Here is how I searched the 13 crystals that contain tellurium for one with a Debye temperature of 246.64 K, to within 5.00 K. Each Debye temperature was calculated separately with PET-MAD-S 1.6 in UPET.

From earlier calculations, the volume per atom of each candidate is already known, as the table below shows.

```
candidate          volume per atom (Å³)
HfSnTe2S2 (Imma)                   27.6
Al2CuAgTe4 (Ama2)                  29.3
ZnTe (P6_422)                      26.0
LiSbTe2 (P-3m1)                    28.4
Zn3Cd4Te7 (Imm2)                   32.2
MgTe (wurtzite)                    33.8
Tl2CuAgTe4 (I-4)                   33.2
Mg5TeS4 (I-4m2)                    24.6
Cs2TeICl5 (I4mm)                   35.4
Zn2TeSe (R-3m)                     21.1
CdPb3Te2Se2 (R3m)                  30.5
Hg2TeS (P3m1)                      30.7
GaAgTeSe (P3m1)                    28.3
```

Since earlier results for crystals that contain tellurium show that a larger volume per atom mostly comes with a lower Debye temperature, I let this guide the choice.

To begin with I took Hg2TeS, which gave 142.33 K. Being too low, the result pointed to a crystal with a smaller volume per atom. That was Mg5TeS4, at 24.6 Å³, with a result of 323.89 K. A linear estimate from the last two results gives a volume per atom of roughly 27.2 Å³, so I took HfSnTe2S2, the nearest of those left at 27.6 Å³, and got 197.97 K. On a straight line through the previous two points the target falls at a volume per atom of about 26.4 Å³. Taking the nearest candidate left, ZnTe (26.0 Å³), gave 248.57 K. This is therefore the crystal the search was meant to find, reached after four runs.